# Mg2ZnO3 (C2/m): setting the mean nearest-neighbour distance by changing the biaxial strain in the (010) plane

At which biaxial strain in the (010) plane does the mean nearest-neighbour distance of Mg2ZnO3 (C2/m) reach 2.090 Å, within 0.003 Å? Calculations with PBE in VASP 6.6.1 answer this. Only the values -3, -2, -1 and 0 % can be sampled in the calculations.

The first run, at 0 %, gives 2.123 Å. The value is too high at this point. We moved to -1 %, since stretching a crystal usually moves its atoms apart. The new value is 2.107 Å. A linear estimate from the last two runs puts the target near -2.1 %. The closest setting is -2 %. It gives 2.088 Å. This is within the tolerance of the target. The search ends here.

Below is the full list of runs, in the order in which they were made.

```
strain (%)  mean nearest-neighbour distance (Å)
0                                         2.123
-1                                        2.107
-2                                        2.088
```